The question addressed here is at which biaxial strain in its plane the film height of SnSb2Te4 (single layer) equals 11.06 Å to within 0.02 Å. Calculations with r2SCAN in VASP are used to answer it. The available runs are restricted to the settings 0, +0.75, +1.5 and +3 %.

The first run, at +0.75 %, gives 11.01 Å. As the value is too low and its dependence on the setting is not yet known, the next run is placed at 0 %. It gives 11.09 Å. Neither 0 % nor +0.75 %, which are neighbours among the available settings, gives a result within the tolerance, although the target of 11.06 Å lies between them. The nearest is 0 % with 11.09 Å. Interpolating linearly, the target would be reached at about +0.28 %.